## Adjusting the share of As replaced by P to obtain a chosen formation energy for Hg2GeSnAs4 (I-4)

This part of the report searches for the share of As replaced by P that gives Hg2GeSnAs4 (I-4) a formation energy of −0.0234 eV/atom, within 0.0010 eV/atom, based on calculations with r2SCAN in VASP. Only the settings 0, 25, 50, 75 and 100 % were available for the runs.

I started with a run at 25 %, which gives −0.0148 eV/atom. This value is higher than the target, and to find out which way to go a second run was made at 50 %, which gives −0.0042 eV/atom. A straight line through the last two runs reaches the target at about 5 %, so the next run was made at the nearest available setting, 0 %, which gives −0.0238 eV/atom. This is close enough to the target of −0.0234 eV/atom, so the search ended after three runs.